Looking for a crystal with a chosen longitudinal speed of sound among crystals of space group Pmm2 that contain nickel

My aim was to find a crystal among 9 crystals of space group Pmm2 that contain nickel with a longitudinal speed of sound of 4.878 km/s, allowing a deviation of 0.040 km/s. Each candidate was calculated separately with SevenNet-0 in SevenNet. The following table shows the volume per atom of the candidates, as known from earlier calculations.

```
candidate    volume per atom (Å³)
MnFe2Ni2Pt3                13.255
NiCu5Sn2                   14.076
MnCo2Ni                    10.913
MnCoNiPd                   12.609
NiIrSi2                    12.795
MnNi2Pt                    12.571
FeCoNi2                    11.037
FeNi2Pt                    12.253
Fe2CoNi2Pt3                12.873
```

Since earlier results for crystals of space group Pmm2 that contain nickel show that a larger volume per atom mostly means a lower longitudinal speed of sound, I used the volume per atom to decide where to look next.

For Fe2CoNi2Pt3, the first candidate, I got a longitudinal speed of sound of 4.001 km/s. To bring the result up, I went to MnCo2Ni, which has a smaller volume per atom (10.913 Å³). Its result was 4.860 km/s. So this is the crystal I was searching for, and I stopped at this point.